To find which of 12 crystals of two elements reaches a band gap of 5.240 eV within 0.300 eV, the candidates are calculated one by one with HSEsol in VASP. All calculations start from structures relaxed earlier with PBE.

For all candidates, the known mean atomic mass is given in the following table.

| candidate | mean atomic mass (u) |
|---|---|
| ZrO2 (P2_1/c) | 41.1 |
| PdSe2 (Pa-3) | 88.1 |
| GaN (rock salt) | 41.9 |
| SiO2 (rutile) | 20.0 |
| HfO2 (P4_2/mnm) | 70.2 |
| ZnS (zinc blende) | 48.7 |
| HgTe (zinc blende) | 164.1 |
| SnO2 (Fd-3m) | 50.2 |
| SnO2 (P3_121) | 50.2 |
| Si3Sn (P-4m2) | 50.7 |
| SnO2 (R32) | 50.2 |
| SiO2 (P4_12_12) | 20.0 |

Earlier results for crystals of two elements show that those with a higher mean atomic mass mostly have a smaller band gap. This guides the choice among the candidates. A first calculation for ZnS yields 3.093 eV. Since the value is too low, a crystal with a lower mean atomic mass is chosen next. This is SiO2 (rutile), with 20.0 u, and it gives 7.150 eV. From a straight line through the last two points, a mean atomic mass of about 33.5 u should meet the target. The nearest candidate left is ZrO2, at 41.1 u, giving 5.145 eV. With this result inside the tolerance, the search among crystals ends after three runs.